### Finding the pressure that gives SrTiO3 (cubic perovskite) a chosen lattice parameter a

We want the pressure at which SrTiO3 (cubic perovskite) has a lattice parameter a of 3.84 Å, give or take 0.01 Å, and find it with PBEsol in GPAW 26.7.0. The runs are restricted to 0, 5, 10 and 20 GPa. No other settings can be used.

At 0 GPa, the first value obtained is 3.90 Å. The current value is too high. It is known that pressure usually shortens the lattice parameters, so 5 GPa is the sensible next step. The run at 5 GPa gives 3.87 Å. Drawing a straight line through the last two results puts the target at roughly 10.0 GPa. We therefore run at 10 GPa, the closest setting available, and get 3.84 Å. The result lies within the tolerance, which ends the search after three runs.